At what share of O replaced by S does AlWO4 (Cmmm) reach a mean nearest-neighbour distance of 2.338 Å, within 0.020 Å? I worked it out with HSE06 calculations in the unnamed plane-wave code. The only settings I can do runs at are 0, 62.5, 87.5 and 100 %.

First I tried 0 %. That gives 1.895 Å.

A run at one limit of the range gave a value that is too low. The search can only move inward from there. Next comes 62.5 %, with a result of 2.026 Å.

Right direction, not far enough. Going on to 87.5 % gives 2.134 Å.

The change was in the right direction, just too small, so the next run was at 100 %, which gives 2.344 Å.

Since this is within the tolerance, I ended the search here.

Here are all the runs I just described, in the order I made them:

\begin{tabular}{lr}
\hline
share replaced (\%) & mean nearest-neighbour distance (Å) \\
\hline
0 & 1.895 \\
62.5 & 2.026 \\
87.5 & 2.134 \\
100 & 2.344 \\
\hline
\end{tabular}